The task is to find which of 15 crystals of four elements has a refractive index of 2.49, to within 0.04. Calculations with PBE in VASP give the refractive index of one candidate at a time. The table below collects the minimum direct gap of every candidate, taken from earlier calculations.

```
candidate          minimum direct gap (eV)
NaTi2BiO6 (R3)                       2.821
CsScPBr (R3m)                        1.848
Ba2NbAlO6 (Fm-3m)                    2.970
Li2ZrMoO6 (R3)                       2.720
BaSrTi2O6 (R3m)                      2.354
CsLiCrO4 (F-43m)                     2.873
CsRbGeF6 (F-43m)                     5.971
MgZn2WO6 (I4/m)                      1.652
Zn6BeCdS8 (P-42m)                    2.082
Sr2TiPbO6 (P4mm)                     1.232
Li4GeS3O (Cmc2_1)                    2.091
BaTi2PbO6 (Pmm2)                     2.642
Mg4ZrSiO8 (C2/m)                     3.252
TaCu3Se2S2 (Cmm2)                    2.151
Zr2TiSiO8 (Cmm2)                     2.152
```

The search draws on a trend among crystals of four elements: in earlier results, those with a larger minimum direct gap mostly show a lower refractive index.

The search starts with Ba2NbAlO6, whose refractive index comes out at 2.21. To raise the result, the next candidate is Zn6BeCdS8, whose minimum direct gap of 2.082 eV is smaller. It gives 2.43. From the last two results, a linear estimate places the target at a minimum direct gap of about 1.840 eV. We choose CsScPBr, whose minimum direct gap of 1.848 eV is nearest, and obtain 2.48. This matches the target of 2.49, and the search stops after three runs.